We looked for the pressure that brings the lattice parameter b of AlIn2Cu3O6 (C2/m) to 3.1405 Å, with a tolerance of 0.0070 Å, using SevenNet-0 in SevenNet 0.13.0. Our choice was restricted to the settings we could actually run, which were 0, 3, 6 and 12 GPa.

At 12 GPa, the result is 3.0351 Å. So far the value is too low. We know that pressure usually shortens the lattice parameters, so the next step was 3 GPa, which gave 3.1390 Å. That lies within the tolerance of the target, so no more runs are needed.